Using HSE06@PBE in GPAW, we calculate the ionisation energy of 10 films that contain lead one at a time until one reaches 4.82 eV, within 0.07 eV. The geometries were taken from an earlier relaxation with r2SCAN. The band gap of every candidate is already known from earlier calculations and is collected below.

| candidate | crystal structure | film | band gap (eV) |
|---|---|---|---|
| PbS(001) | rock salt | 11.8 Å | 1.921 |
| PbHBrO(100) | Pnma | 3.6 Å | 3.592 |
| Li2GePbS4(100) | I-42m | 16.2 Å | 2.733 |
| MgPb2Te2Se(110) | I4mm | 6.3 Å | 1.109 |
| MgPbSeS(11-20) | P-6m2 | 5.9 Å | 1.197 |
| PbSe(110) | rock salt | 8.6 Å | 1.680 |
| PbSnS2(010) | Amm2 | 8.1 Å | 1.721 |
| MgPbS2(010) | Pmmn | 14.2 Å | 1.934 |
| MgPbTeSe(11-20) | R3m | 8.5 Å | 2.135 |
| Pb4TeSe2S(001) | C2/m | 14.2 Å | 1.642 |

Within films that contain lead, earlier results link a larger band gap to a higher ionisation energy in most cases, which offers a guide for the search. For PbSnS2(010), the first candidate, the calculated ionisation energy is 5.57 eV. As the value is too high, the next candidate should have a smaller band gap. For MgPb2Te2Se(110), with 1.109 eV, the calculation gives 4.80 eV. The search thus ends with this crystal, which matches the target of 4.82 eV within the tolerance. In total it took two runs.